Among 8 crystals that contain oxygen, we seek one with a maximum atomic spin moment of 0.821 μB ± 0.070 μB, computing candidates in turn with r2SCAN+rVV10 using the unnamed code. The calculations use structures previously relaxed with r2SCAN. Earlier calculations give the density of states near the Fermi level of each candidate:

```
candidate	DOS within 0.2 eV of the Fermi level (states/eV per atom)
Ba2FeBiO6 (Fm-3m)	0.086
TiRuO4 (Cmmm)	0.389
Sr2MnO3 (Immm)	0.106
SrRuO3 (I4/mcm)	0.242
SrMn2BiO6 (I4mm)	0.110
SrRuO3 (cubic perovskite)	0.235
Sr2VO4 (I4/mmm)	0.280
SrRuO3 (Imma)	0.240
```

Earlier results show that crystals that contain oxygen with a higher density of states near the Fermi level mostly have a smaller maximum atomic spin moment. The selection follows this trend. First, SrRuO3 (Imma) is calculated: 1.126 μB. Too high. A higher density of states near the Fermi level is needed, so Sr2VO4 (density of states near the Fermi level 0.280 states/eV per atom) is calculated, giving 0.792 μB. With this result, the crystal matching 0.821 μB is found.